Target for this search: a band gap of 3.110 eV for KLaSn2O6 (I-42m), within 0.030 eV, set by choosing the biaxial strain in the (001) plane. The runs are done with HSE06@PBE in GPAW. Before these calculations, all structures were relaxed with r2SCAN. At present, the calculations can be carried out at -2, -1, 0, +1 and +2 % only.

The first run, at 0 %, gives 3.348 eV.

The result lies above the target. To find out which way to move, a second run is made at -1 %, giving 3.515 eV.

Using a straight line through the two latest results gives about +1.4 %, and the run at +1 %, the nearest setting, gives 3.177 eV.

Going further in the same direction, the run at +2 % gives 3.014 eV.

Neither +1 % nor +2 % is close enough, although these neighbouring settings give results on either side of 3.110 eV. Of the two, +1 % is closer, at 3.177 eV. A linear estimate between them reaches the target at roughly +1.4 %.